Which of the single layers had the wanted in-plane Young's modulus

Among 15 single layers, one was sought with an in-plane Young's modulus of 79 N/m, within 4 N/m. The PET-OMAD-S calculations, run in UPET, took one candidate at a time.

The table below shows the mean nearest-neighbour distance for every candidate, taken from earlier calculations.

```
candidate	mean nearest-neighbour distance (Å)
CdSnTeSe	2.69
Ga3In3Te3SeS2	2.58
WO2	2.03
AlN	1.80
Cd2SeS	2.67
GeSb2Te4	2.95
TiS2	2.40
Cd2PbBr6	2.81
PbBr2	3.03
Ge2BrN	2.17
ZrSe2	2.67
Al2TeSe	2.55
BiSbTe2Se	3.00
BAs	1.95
PbIF	2.81
```

Earlier results for single layers showed that those with a larger mean nearest-neighbour distance mostly had a lower in-plane Young's modulus, and this guided the choice.

Ga3In3Te3SeS2 was calculated first. Its in-plane Young's modulus came to 44 N/m.

The value was too low, pointing to a smaller mean nearest-neighbour distance. The next candidate, TiS2 with 2.40 Å, gave 70 N/m.

That was too low, so the next candidate had a smaller mean nearest-neighbour distance: Ge2BrN, with 2.17 Å. It gave 76 N/m.

The match was close enough to 79 N/m, and the search among the crystals ended with this one.